The question was which of 14 crystals of space group Cm has a formation energy of -0.7367 eV/atom, within 0.0600 eV/atom. I calculated the formation energy one candidate at a time with PBE+D3(BJ) in CP2K. For each candidate, the mean nearest-neighbour distance is known from previous calculations:

| candidate | mean nearest-neighbour distance (Å) |
|---|---|
| Cd6Te3Se2S | 2.6705 |
| MgZn2CdTe4 | 2.6894 |
| MgZn2CdO4 | 2.0182 |
| Al5SbAs3P | 2.4437 |
| InBiS3 | 2.6051 |
| BiSb3Te4Se2 | 2.9789 |
| Li3PSeS3 | 2.2014 |
| AlB5PN5 | 1.5206 |
| MgZn2CdSe4 | 2.5019 |
| AlInTlAs3 | 2.5326 |
| BiSbS3 | 2.5850 |
| Zn4TeS3 | 2.3746 |
| MgZn2CdS4 | 2.3782 |
| SnSiO3 | 1.8136 |

Earlier results for crystals of space group Cm show that those with a larger mean nearest-neighbour distance mostly have a higher formation energy as well, so I used that to guide the choice.

First up was Al5SbAs3P, with a result of -0.3795 eV/atom.

With the result too high, MgZn2CdO4 came next because of its smaller mean nearest-neighbour distance (2.0182 Å). It gave -1.5907 eV/atom.

Drawing a straight line through the last two points suggests a mean nearest-neighbour distance of roughly 2.3182 Å. The closest remaining candidate is Zn4TeS3, at 2.3746 Å, which gave -0.7437 eV/atom.

That puts it within the tolerance, so I stopped the search with this crystal.